HfI2F2 (Cmmm): setting the lattice parameter c by pressure

For HfI2F2 (Cmmm), the lattice parameter c depends on pressure. Which value gives 4.0840 Å, within 0.0020 Å? PET-OMAD-S+D3(BJ) calculations in UPET 0.3.1 decide. The choice of settings is fixed. Calculations can be done at 0, 0.5, 1 and 1.5 GPa, and at no other values.

The search begins at 0 GPa, with a result of 4.0961 Å.

Our value is too high. Because pressure usually shortens the lattice parameters, the search moves toward 0.5 GPa. That run gives 4.0828 Å.

The result matches 4.0840 Å within the tolerance. We stop here.